To identify the biaxial strain in the plane normal to [111] giving a minimum direct gap of 1.97 eV (tolerance 0.01 eV) for SrTiO3 (cubic perovskite), we performed LDA calculations in the unnamed plane-wave code at several settings. Runs are available at 0, +0.5, +1, +1.5, +2 and +2.5 % and at no other settings.

At 0 %, the calculated value is 2.17 eV.

Since the first run was made at an extreme setting and the value obtained was too high, the remaining settings all lie on one side. Of these, +0.5 % is the next, and it gives 2.12 eV.

A straight line through the last two runs reaches the target at about +2.00 %. The nearest available setting is +2 %, which gives 1.96 eV.

This lies within the tolerance, and the search ends here.

The runs discussed in this section are tabulated below in order of execution.

\begin{tabular}{lr}
\hline
strain (\%) & minimum direct gap (eV) \\
\hline
0 & 2.17 \\
0.5 & 2.12 \\
2 & 1.96 \\
\hline
\end{tabular}